### Finding the strain along [110] under uniaxial stress that gives SnC (zinc blende) the density we want

At what strain along [110] under uniaxial stress does the density of SnC (zinc blende) reach 6.84 g/cm³, to within 0.01 g/cm³? In this example we answer that question with PBEsol calculations in GPAW. Only the following settings are available for the runs: -1.6, -0.8, 0, +0.8 and +1.6 %.

The first run, at +0.8 %, gives 6.80 g/cm³. With the value currently too low, we can use the fact that stretching a crystal usually lowers its density. This points us to -0.8 %, which gives 6.86 g/cm³. The last two runs define a straight line, which crosses the target near -0.27 %. The closest setting on offer is 0 %. It gives 6.83 g/cm³. This lies within the tolerance, so the search is finished after three runs.